Finding the biaxial strain in the (001) plane at which MgAg3 (Cu3Au type) reaches a target Fermi velocity

At which biaxial strain in the (001) plane does the Fermi velocity of MgAg3 (Cu3Au type) reach 11.95 ×10⁵ m/s, within 0.04 ×10⁵ m/s? We answer this with PBEsol calculations in the unnamed plane-wave code. Keep in mind that runs exist for -2.4, -1.6, -0.8 and 0 % only.

At 0 %, the first calculation gives 12.61 ×10⁵ m/s. With −0.8 %, the next run gives 12.36 ×10⁵ m/s. This is the only direction left, because the first run used the last setting at one end of the range and its value was too high. The linear estimate from the last two runs is about −2.11 %. Of the available settings, −2.4 % is nearest. It gives 11.81 ×10⁵ m/s. The target lies between the results at −2.4 % and −0.8 %, so the next run is at −1.6 %, between the two. It gives 12.03 ×10⁵ m/s. None of the available settings works. The results for the neighbouring settings −2.4 % and −1.6 % lie on either side of 11.95 ×10⁵ m/s, each outside the tolerance. The best we can offer is −1.6 %, at 12.03 ×10⁵ m/s. A straight line between the two results gives about −1.89 % for the target.

The table below lists all the runs described above, in the order in which they were made.

| strain (%) | mean Fermi velocity (×10⁵ m/s) |
|---|---|
| 0 | 12.61 |
| −0.8 | 12.36 |
| −2.4 | 11.81 |
| −1.6 | 12.03 |